At what share of Ge replaced by Si does the band gap of MgGeSe3 (R3c) come to 0.155 eV, within 0.010 eV? Calculations with PW91 in VASP answer this. Before these calculations, all structures were relaxed with PBEsol. The available settings are limited to 0, 25, 50, 75 and 100 %.

Our first try is at 50 %, which gives 0.258 eV. Too high so far. To see which way the value moves, we make a second run at 25 %, which gives 0.205 eV. A straight line through the last two runs reaches the target at about 1 %. The nearest setting available is 0 %, which gives 0.161 eV. This is close enough to the target, and no further runs are needed.